Which of 14 films that contain silver has an ionisation energy of 7.13 eV, within 0.10 eV? To find out, we calculate the ionisation energy with PBE0@PBE in GPAW, one candidate at a time. The atomic positions and cell shapes come from an earlier relaxation with PBEsol. Previous calculations provide a starting point: the band gap of each candidate, shown here.

| candidate | crystal structure | film | band gap (eV) |
|---|---|---|---|
| AgAsO2(001) | C2 | 18.9 Å | 4.2 |
| KAgCl2(001) | – | 11 Å, K at the surface | 3.8 |
| AgI(110) | rock salt | 12.7 Å | 2.6 |
| NaAgCl2(001) | – | 11 Å, Na at the surface | 4.0 |
| KAgSiO3(001) | C2/c | 7.5 Å | 4.6 |
| TaAgO3(11-20) | R-3c | 5.5 Å | 4.5 |
| Li3AgHN(001) | – | 10 Å, Ag at the surface | 2.8 |
| LiAgCl2(11-20) | R-3m | 7.4 Å | 4.9 |
| Ba2AgSb(110) | Heusler | 11.6 Å | 1.0 |
| GaAgSe2(110) | I-42d | 4.2 Å | 3.9 |
| BaAg2S2(11-20) | P-3m1 | 8.6 Å | 2.9 |
| AgAuI2(11-20) | R3m | 4.6 Å | 3.3 |
| AgCl(001) | rock salt | 21.8 Å | 3.2 |
| AgBiSCl2(100) | Cmcm | 6.0 Å | 3.7 |

The choice is guided by a pattern seen earlier in films that contain silver. Those whose band gap is larger mostly have a higher ionisation energy.

The search begins with AgI(110), giving 6.31 eV. That is too low, so the next pick has a larger band gap: AgAuI2(11-20), at 3.3 eV. It gives 5.94 eV. So AgAuI2(11-20) went the wrong way. The rule of thumb does not always hold, and the band gap is only part of the picture. Since the value falls short, we look for a larger band gap and choose TaAgO3(11-20), with 4.5 eV. Its result is 7.13 eV. With this result, the search is over: this is the crystal we wanted, found after three runs.